We vary the pressure for SeC2S2N2 (Pnma). The goal is a lattice parameter a of 9.589 Å, within 0.010 Å. The calculations use rVV10 in the unnamed plane-wave code. The calculations can be done only at 0, 0.5, 1 and 1.5 GPa.

We begin with 0 GPa. This gives 9.673 Å.

The result so far is too high. We know that pressure usually shortens the lattice parameters. So the next run uses 0.5 GPa. It gives 9.594 Å. The value lies within the tolerance. We stop after two runs.